We look for the pressure at which Cd2TeSe (P-6m2) has a volume per atom of 24.58 Å³, within 0.10 Å³, and run PBE calculations in GPAW 26.7.0 to find it. For this question, the data set offers runs at 0, 1.5, 3, 4.5 and 6 GPa and nowhere else.

We start at 0 GPa and obtain 26.35 Å³. Because the value is too high and pressure lowers the volume per atom, the search chooses 3 GPa next. That run returns 25.05 Å³. A straight line through the last two runs reaches the target at about 4.1 GPa. The nearest available setting is 4.5 GPa, which gives 24.51 Å³. The target, 24.58 Å³, is reached within the tolerance, and the search stops.

The table below gives each run in the sequence in which it took place.

| pressure (GPa) | volume per atom (Å³) |
|---|---|
| 0 | 26.35 |
| 3 | 25.05 |
| 4.5 | 24.51 |